Aim: find which of 13 crystals that contain aluminium reaches an effective hole mass of 1.07 mₑ, give or take 0.03 mₑ. Method PBE, program SIESTA 5.4.2, one crystal at a time. Structure relaxation was done earlier, with PBEsol.

From earlier calculations I already have the minimum direct gap of each candidate:

```
candidate   structure  minimum direct gap (eV)
Sc4AlInN6        C2/m                      1.7
BaZrAl2O6         R32                      3.1
AlGa4As4P          Cm                      1.2
AlInP2          F-43m                      1.3
AlGa2BN4        P-42m                      3.0
Al3Ga2As4P      I-4m2                      1.3
BaHfAl2O6         R32                      3.3
YAl4Ga3N8          Pm                      2.7
BaTiAl2O6         R32                      1.7
MgAl2Se2S2     I4_1md                      1.9
Al2GaBN4           Pm                      3.8
InAlN2          P-6m2                      1.5
AlGa2P3          P3m1                      2.0
```

Earlier results for crystals that contain aluminium show that those with a larger minimum direct gap mostly have a larger effective hole mass. I use this to choose the next candidate.

Run 1 is AlGa2P3, giving 0.25 mₑ. Too low. I switch to a larger minimum direct gap, choosing BaZrAl2O6 at 3.1 eV: 1.07 mₑ. It matches 1.07 mₑ within the tolerance, so this is the crystal I wanted.